The aim of this part of the work was to locate the biaxial strain in the (0001) plane for which the density of Al5As4P (R3m) equals 3.479 g/cm³ within a tolerance of 0.005 g/cm³. The calculations were carried out with revTPSS in VASP 6.6.1. Since runs are possible only at -1, -0.5, 0, +0.5 and +1 %, the answer is restricted to these values.

At -1 %, the initial run gives 3.490 g/cm³.

It is known that stretching a crystal usually lowers its density. As the current result was too high, this pointed to -0.5 % as the next setting, and the run there gave 3.465 g/cm³.

The search ended without a suitable setting. The results for the neighbouring settings -1 % and -0.5 % bracket the target of 3.479 g/cm³, but neither lies within the tolerance. The closer of the two is -1 %, at 3.490 g/cm³, and linear interpolation between them places the target at about -0.78 %.